## The maximum zone-centre phonon frequency without LO shift as a search criterion across crystals of space group P6/mmm

We look among 8 crystals of space group P6/mmm for one with a maximum zone-centre phonon frequency without LO shift of 260.7 cm⁻¹, within 20.0 cm⁻¹. The maximum zone-centre phonon frequency without LO shift is calculated for one candidate at a time, with PET-OMat-S in UPET. Earlier calculations give the volume per atom of each candidate:

| candidate | volume per atom (Å³) |
|---|---|
| YZn3C2 | 13.18 |
| LaTiGa4 | 19.62 |
| LaCu3Sn2 | 20.23 |
| MgGa6Co6 | 13.44 |
| InFe | 18.36 |
| Al2Mo | 15.20 |
| NbB2 | 9.35 |
| WMoO6 | 15.42 |

For crystals of space group P6/mmm, volume per atom and maximum zone-centre phonon frequency without LO shift mostly move in opposite directions in earlier results. A larger volume per atom therefore suggests a lower maximum zone-centre phonon frequency without LO shift. For LaTiGa4, the first candidate, the maximum zone-centre phonon frequency without LO shift is 218.5 cm⁻¹. Since this is too low, a crystal with a smaller volume per atom is taken next: InFe, with a volume per atom of 18.36 Å³, which gives 248.8 cm⁻¹. This crystal matches the target of 260.7 cm⁻¹. No further candidates are needed.